Using PET-OMat-S in UPET 0.3.1, I searched for the pressure at which CaZrO3 (cubic perovskite) has a maximum zone-centre phonon frequency without LO shift of 607 cm⁻¹, with a tolerance of 2 cm⁻¹. It should be said that runs could only be carried out at 0, 1.5, 3 and 4.5 GPa, and no intermediate settings were considered.

I started at 0 GPa, which gives 581 cm⁻¹.

The first run used the setting at one end of the available range, and the value it gave was too low. This meant that only the settings on one side of it were left to try, so the next run used 3 GPa, which gave 607 cm⁻¹. This lies close enough to the target of 607 cm⁻¹, and the search was therefore stopped after two runs.